Finding the pressure that gives Cu3Au (Cu3Au type) a target lattice parameter a

At which pressure does the lattice parameter a of Cu3Au (Cu3Au type) come to 3.6383 Å, within 0.0070 Å? We answer this with PET-OMat-S calculations in UPET. Runs are available at 0, 5, 10, 15 and 20 GPa and at no other setting.

At 0 GPa, the first calculation yields 3.7687 Å. With the value too high, the study turns to the side that the physics favours, because pressure usually shortens the lattice parameters. It runs 10 GPa and obtains 3.6932 Å. The last two runs define a straight line that hits the target at about 17.3 GPa. We calculate at the nearest available setting, 15 GPa, which gives 3.6635 Å. A straight line through the last two runs reaches the target at about 19.2 GPa. The nearest available setting, 20 GPa, gives 3.6371 Å. This is within the tolerance, so the search ends.